To find, among 12 crystals that contain scandium, the one with a band gap of 0.8 eV, within 0.2 eV, I calculated the candidates one by one using r2SCAN in the unnamed code. Each candidate's formation energy was already available from earlier calculations, and the table below lists them.

```
candidate	formation energy (eV/atom)
Mg2Sc6N (Fm-3m)	-0.5020
ScIn3O6 (R3)	-2.3185
ScZn4InO7 (P6_3/mmc)	-2.0434
Sc2S3 (C2/m)	-2.1778
YSc3Cu4 (Im-3m)	-0.2530
ScAl2GaAs4 (P4/mmm)	-0.4901
ScAl2GaN4 (P4/mmm)	-1.2072
ScHfSb (P4/nmm)	-0.7675
YScSn (I4/mmm)	-0.7736
LaScTa2O8 (Cm)	-3.4134
BaSc2TiO6 (R32)	-3.3185
YScSiGeO7 (P1)	-3.1410
```

The choice was guided by earlier results for crystals that contain scandium, where those with a higher formation energy mostly have a smaller band gap.

For ScZn4InO7, the first one I calculated, the result was 1.8 eV. Since the result was above the target, I moved to ScAl2GaN4, with a higher formation energy of -1.2072 eV/atom, and got 1.2 eV. A straight line through the last two results puts the target at a formation energy of about -0.6497 eV/atom. Of the crystals left, ScHfSb comes nearest, at -0.7675 eV/atom, and it gave 0.0 eV. A linear estimate from the last two results gives a formation energy of roughly -1.0606 eV/atom, so I took YScSn, the nearest of those left at -0.7736 eV/atom, and got 0.0 eV. We have now finished four runs without finding a suitable crystal. Taken together, the search rule and the results suggest a formation energy somewhere between -1.2072 eV/atom and -0.7736 eV/atom, with 0.8 eV as the value we were after, but there is no candidate left to try in that range. For reference, the closest value came from ScAl2GaN4, which gave 1.2 eV.